Target: a density of 6.091 g/cm³, within 0.200 g/cm³, among 13 crystals of space group I4/mmm that contain copper. Calculations are SevenNet-0 in SevenNet 0.13.0, one candidate per run. I list the known mean atomic mass of every candidate here:

```
candidate  mean atomic mass (u)
Gd2CuS4                   72.33
SrCu2As2                  72.91
Mg4CuS5                   32.11
Cu2Rh                     76.67
Mg4CuO5                   24.08
TlCu2Te2                 117.33
Ni2CuO3                   38.15
Ni3Cu                     59.91
V3Cu2                     55.98
Ta2CuRh                  132.09
Al3Cu4                    47.88
Y2CuS4                    52.80
Mg4CuSe5                  55.56
```

For crystals of space group I4/mmm that contain copper, earlier results suggest that when the mean atomic mass is higher, the density is mostly higher as well. That guides my next pick. Starting with TlCu2Te2, I get a density of 7.778 g/cm³. The result is above the target, so I picked SrCu2As2, with a lower mean atomic mass of 72.91 u. Result: 6.254 g/cm³. Close enough to 6.091 g/cm³. This is the one.